Adjusting strain along [100] under uniaxial stress to reach a set volume per atom for Al2CoNi (P2_1)

The strain along [100] under uniaxial stress is sought at which Al2CoNi (P2_1) has a volume per atom of 11.82 Å³ (tolerance 0.01 Å³). Runs are done with r2SCAN in VASP 6.6.1. Runs can only be made at the following settings: -3, -2, -1 and 0 %.

The first run, at 0 %, gives 11.87 Å³. Status: the value is too high. It is known that stretching a crystal usually gives it more volume. Setting -1 % lies on the side this indicates, and its result is 11.82 Å³. This agrees with the target within tolerance, which ends the search.